The question was what strain along [100] under uniaxial stress brings the volume per atom of MgZn2HgTe4 (P-4m2) to 32.20 Å³, give or take 0.02 Å³. I searched for the answer with PET-OMat-S in UPET 0.3.1. Of all the settings, only -2.25, -1.5, -0.75 and 0 % are open to me for runs.

I began with 0 %, which gave 32.52 Å³. The value so far was too high. Since stretching a crystal usually gives it more volume, I knew which side to go to, and the next run at -0.75 % gave 32.42 Å³. From a linear estimate based on the last two results, the target should lie near -2.40 %. I ran the closest available setting, -2.25 %, and got 32.20 Å³. This is close enough to 32.20 Å³, and the search ended with that run.